Using PBEsol in CP2K, we search for the biaxial strain in the (100) plane at which NbMo (Cmmm) has a volume per atom of 17.0 Å³, to within 0.1 Å³. Calculations are available only at -1.5, 0, +1.5 and +3 %.

The first run, at 0 %, gives 16.5 Å³. It is known that stretching a crystal usually gives it more volume. As the result was too low, the search moved to +3 % and obtained 17.1 Å³. The result meets the target of 17.0 Å³ within the tolerance, ending the search after two runs.